How the thickness of a film with (110) faces sets the mean nearest-neighbour distance of GaAs (zinc blende)

The question here is at which thickness of a film with (110) faces the mean nearest-neighbour distance of GaAs (zinc blende) comes to 2.4702 Å, to within 0.0007 Å. Calculations with MACE-MPA-0 in MACE are used to find it. Only the following settings can be computed: 6.1, 10.2, 14.2 and 18.3 Å.

Our starting point is 10.2 Å. There the result is 2.4678 Å.
Since the result is too low and one run does not show which way to move, a second run follows at 14.2 Å. It yields 2.4704 Å.
The result is within the tolerance of the target value, so no further runs are needed. In total the search took two runs.